We used Quantum ESPRESSO with PBEsol to work out which biaxial strain in the (110) plane gave SiO2 (rutile) an electronic permittivity of 3.476, allowing 0.009 either way. Only the settings 0, +1.5, +3 and +4.5 % are admissible for the calculations.

We started at +4.5 % and got 3.661. That first run, at the outermost setting, gave a value that was too high. Nothing lay past it, so we went the other way to +3 %, and the result was 3.591. Going by a straight line through the two latest results, the target sat at roughly +0.5 %. The closest setting on offer was 0 %, which came out at 3.482. This result was close enough to the target of 3.476, and the search ended after three runs.

For reference, this is every run we made, listed in the order we made them.

```
strain (%)  electronic relative permittivity
4.5                                    3.661
3                                      3.591
0                                      3.482
```